**Dependence of the band gap of AlN (wurtzite) on biaxial strain in the (11-20) plane**

This section determines the biaxial strain in the (11-20) plane at which the band gap of AlN (wurtzite) equals 4.59 eV to within 0.01 eV, using LDA calculations in ABINIT. Runs can be performed at -2.4, -1.6, -0.8 and 0 % and at no other settings.

The first run, at 0 %, gives 4.49 eV. The search began at an extreme of the available settings. The value obtained there was too low, which leaves only settings on one side. Of these, -1.6 % is taken next and gives 4.59 eV. The result is within the tolerance, so the search is complete after two runs.